The search concerns which of 12 single layers has an effective hole mass of 2.62 mₑ to within 0.10 mₑ. Candidates are evaluated one by one using PBE in GPAW. The geometries used here were obtained from an earlier relaxation with PBEsol.

Earlier calculations provide the band gap of every candidate, and these values are collected below.

| candidate | band gap (eV) |
|---|---|
| W2Se3S | 1.7 |
| Sc2Bi2Te5Se | 1.1 |
| HgSbSeS2 | 1.1 |
| ScSbSe3 | 1.2 |
| NaBiCl4 | 2.8 |
| Hf2SnS3O3 | 1.3 |
| Ga3H2N3 | 1.0 |
| HgSbS3 | 1.3 |
| LiBiCl4 | 2.9 |
| ZrPtSn2Se4S4 | 0.6 |
| AlGa2In3Se6 | 1.9 |
| AlInSe2 | 2.0 |

The choice of candidates is guided by earlier results for single layers, in which those with a larger band gap mostly show a larger effective hole mass. For Ga3H2N3, chosen as the starting candidate, the effective hole mass is found to be 1.40 mₑ. The value falls short of the target, so a candidate with a larger band gap is chosen. For AlGa2In3Se6 (1.9 eV), 2.62 mₑ is obtained. The target of 2.62 mₑ is thus met by this crystal, and no further candidates were examined.